Using N12 in VASP, we search for the strain along [100] under uniaxial stress at which the density of Ni8W (I4/mmm) equals 11.170 g/cm³ within 0.010 g/cm³. Calculations can be run at -2.4, -1.2, 0, +1.2 and +2.4 % and at no other settings.

We start at 0 % and obtain 11.062 g/cm³. It is known that stretching a crystal usually lowers its density. With the value too low, the next setting is -2.4 %, and it gives 11.168 g/cm³. This is close enough to the target, and the search ends after two runs.